Candidates: 9 crystals that contain aluminium. Wanted: a formation energy of −0.36 eV/atom, allowing 0.02 eV/atom. Each is calculated in turn with LDA in GPAW.

Table of volumes per atom for the candidates, taken from earlier calculations:

\begin{tabular}{lr}
\hline
candidate & volume per atom (Å³) \\
\hline
Al7Ru (Cmmm) & 14.713 \\
Ba2TaAlO6 (Fm-3m) & 12.260 \\
TiAl5Ir (P4/mmm) & 15.684 \\
Al3NiRhIr (P3m1) & 12.629 \\
AlNi (P6/mmm) & 13.304 \\
AlBPN (P3m1) & 11.216 \\
Ti3NbAl2C2 (P-6m2) & 13.454 \\
Al2HgTe4 (I-4) & 30.479 \\
AlGa5PN5 (P3m1) & 12.482 \\
\hline
\end{tabular}

Earlier results for crystals that contain aluminium show that those with a larger volume per atom mostly have a higher formation energy. Used this to choose the next candidate.

For Ba2TaAlO6, taken first, the calculated formation energy is −3.40 eV/atom. The value is too low, so the next pick has a larger volume per atom. Al2HgTe4, with 30.479 Å³, gives −0.36 eV/atom. This is the crystal sought (target −0.36 eV/atom). Search stopped after two runs.